The question is which pressure gives InCuH2O2 (P-4m2) a density of 5.515 g/cm³, within 0.030 g/cm³. Runs at several settings with BLYP in SIESTA answer it. For reference, the available settings are 0, 2, 4, 6 and 8 GPa, and no others.

The first run, at 0 GPa, gives 4.938 g/cm³. So far the result is too low, and pressure raises the density. The search therefore continues with 2 GPa, and the value becomes 5.102 g/cm³. That was a step in the right direction, though too short. At 6 GPa, further along, the result is 5.392 g/cm³. From the last two runs, a linear estimate gives roughly 7.7 GPa. The next run is at 8 GPa, the nearest available setting, with a result of 5.518 g/cm³. With this, the target of 5.515 g/cm³ is reached within the tolerance, and no further runs are needed.